Which of 9 crystals that contain mercury has a density of states near the Fermi level of 0.69 states/eV per atom, within 0.02 states/eV per atom? Candidates are calculated one by one with PBE+D4 in CP2K.

Candidates and their mean nearest-neighbour distance, from earlier calculations:

```
candidate   structure  mean nearest-neighbour distance (Å)
CdHg2          I4/mmm                                2.981
LiHgB2C2        P-3m1                                1.909
Hg2PBr            R3m                                2.588
ZnHg3      Cu3Au type                                3.143
CuHgBr2         P-4m2                                2.832
BaHg        CsCl type                                3.589
ZnHg3          I4/mmm                                3.127
Hg2PCl           P3m1                                2.566
ZnHg3           Fm-3m                                3.093
```

Earlier results for crystals that contain mercury show that a larger mean nearest-neighbour distance mostly goes with a higher density of states near the Fermi level. This guides the choice.

First up: Hg2PCl. Result: 0.15 states/eV per atom. Too low. A crystal with a larger mean nearest-neighbour distance comes next: BaHg, at 3.589 Å. It gives 0.69 states/eV per atom. That matches 0.69 states/eV per atom within the tolerance, so this is the crystal.